Calculations with PBE in GPAW are used to find the biaxial strain in the (001) plane at which the maximum atomic spin moment of FeCoB (Ima2) equals 2.042 μB within 0.008 μB. Runs are restricted to -3, -2, -1 and 0 %, and the search is confined to these settings.

The first run, at -2 %, gives 2.057 μB.
Too high, but the direction is not yet clear from a single run. A second run at -1 % gives 2.091 μB.
The result moved off, so -3 % is tried on the other side, giving 2.017 μB.
The search ends without a match. The target of 2.042 μB lies between the results for -3 % and -2 %, which are adjacent settings, yet both miss the tolerance. Of the two, -2 % comes closest with 2.057 μB. Linear interpolation puts the target near -2.4 %.